**The minimum direct gap of crystals that contain nitrogen and the choice of a crystal**

A minimum direct gap of 2.714 eV, within 0.070 eV, is sought among 8 crystals that contain nitrogen, calculating the candidates one by one with r2SCAN in VASP. The calculations start from structures relaxed earlier with PBEsol.

For all candidates, the mean atomic mass is known in advance:

```
candidate,structure,mean atomic mass (u)
YGaInN3,C2/m,52.58
Sc2GaInN4,R-3m,41.31
YIn2BN4,I4/mmm,48.17
YScBN3,Imm2,31.12
AlGa5N6,R3,38.30
Sc3NO3,R-3m,28.12
Ga5InN6,P2/m,45.62
ZrRuN2,R-3m,55.08
```

For crystals that contain nitrogen, earlier results show that a higher mean atomic mass mostly goes with a smaller minimum direct gap, and this guides the choice.

Starting with ZrRuN2, the result is 1.023 eV. Since the result is too low, AlGa5N6 is taken next, with its lower mean atomic mass of 38.30 u. It gives 2.743 eV. With 2.743 eV, AlGa5N6 meets the target of 2.714 eV after two runs.